This search looks for the shear strain between [110] and [001] that gives Pd (fcc) a mean nearest-neighbour distance of 2.717 Å, within 0.002 Å. All runs use PET-OMAD-S in UPET 0.3.1. Calculations can be done for 0, +1.12, +2.25 and +3.38 % and for no other settings.

The search starts at 0 %, which gives 2.739 Å.

An extreme setting was used for the first run. The value it gave was too high. The search can only move one way from there. +1.12 % came next. It gave 2.729 Å.

By a straight line through the last two results, the target lies near +2.5 %. +2.25 % is the closest setting available. It yields 2.718 Å.

The value is within the tolerance. The target was 2.717 Å. Runs made: three runs.